We look for the biaxial strain in the (0001) plane at which W2Mo (CdI2 type) has a density of 15.83 g/cm³, within 0.04 g/cm³, using PBE calculations in CP2K. Calculations are available only at the following settings: -1.5, 0, +1.5 and +3 %.

A first calculation at 0 % yields 16.10 g/cm³. The value so far is too high. Since stretching a crystal usually lowers its density, the next run moves to +1.5 %, which gives 15.81 g/cm³. The result is close enough to the target of 15.83 g/cm³, and the search stops here.